Selecting a crystal by its ionisation energy from among films with (001) faces

Which of 12 films with (001) faces has an ionisation energy of 5.04 eV, within 0.20 eV? The ionisation energy is calculated for one candidate at a time, with HSEsol in VASP 6.6.1. The calculations use structures that had previously been relaxed with PBEsol.

Earlier calculations give the band gap for each candidate, as shown below.

| candidate | crystal structure | film | band gap (eV) |
|---|---|---|---|
| TiGe2O6(001) | C2 | 5.8 Å | 4.1 |
| Mg4Sb2O(001) | I4/mmm | 14.4 Å | 0.4 |
| TaAlSeO3(001) | – | 10 Å, Se at the surface | 1.9 |
| Sr3Cd2S5(001) | – | 15 Å, Cd at the surface | 1.2 |
| SnPb2S3(001) | Immm | 12.4 Å | 1.0 |
| LiCl(001) | rock salt | 12.7 Å | 7.1 |
| SnTe(001) | rock salt | 12.6 Å | 0.6 |
| ZnO(001) | rock salt | 6.4 Å | 2.3 |
| SrS(001) | – | 15 Å, Sr at the surface | 3.3 |
| TaInO4(001) | P2/c | 10.3 Å | 4.3 |
| RhAsTe(001) | P2_13 | 15.4 Å | 0.6 |
| AlGaCu2O4(001) | Pnnm | 7.3 Å | 2.4 |

In earlier results for films with (001) faces, the band gap and the ionisation energy mostly rise together: a larger band gap goes with a higher ionisation energy. This is used to select the next candidate.

1. We begin with Sr3Cd2S5(001), which gives 6.54 eV.
2. The value is above the target, which points to a smaller band gap. Accordingly, SnTe(001) (band gap 0.6 eV) is calculated and gives 4.20 eV.
3. A linear estimate from the last two results suggests a band gap of about 0.8 eV. The closest remaining candidate is SnPb2S3(001), at 1.0 eV, which yields 4.25 eV.

The search is therefore concluded without a crystal that meets the target of 5.04 eV. On the evidence collected and by the search rule, the band gap of the wanted crystal should lie between 1.0 eV and 1.2 eV. No candidate that has not yet been computed lies in this range. Of the crystals examined, SnPb2S3(001) came closest, with 4.25 eV.